The aim is to find, among 11 crystals of space group Pm-3m, a crystal with a transverse speed of sound of 6.06 km/s, to within 0.20 km/s. Each candidate is calculated in turn with PET-MAD-S 1.6 in UPET 0.3.1.

For each candidate, the mean nearest-neighbour distance is already known from earlier calculations:

```
candidate  mean nearest-neighbour distance (Å)
Ti4C3N                                   2.158
MgCd3O4                                  2.311
CdPb3S4                                  2.936
Sr3CaS4                                  2.986
Lu4SeS3                                  2.717
Sc3ZrN4                                  2.256
La3AlP                                   3.002
Na4Br3F                                  2.870
In4CN3                                   2.344
ZnSn3Te4                                 3.116
Y3ZnN                                    2.581
```

Earlier results for crystals of space group Pm-3m show that those with a larger mean nearest-neighbour distance mostly have a lower transverse speed of sound. I use this to guide the choice.

1. The first candidate is Y3ZnN, and its transverse speed of sound comes out as 3.18 km/s.
2. Since the value falls short, I move to a smaller mean nearest-neighbour distance and choose Ti4C3N (2.158 Å). The result is 6.04 km/s.

That puts it within the tolerance of the target, so this is the crystal sought, found after two runs.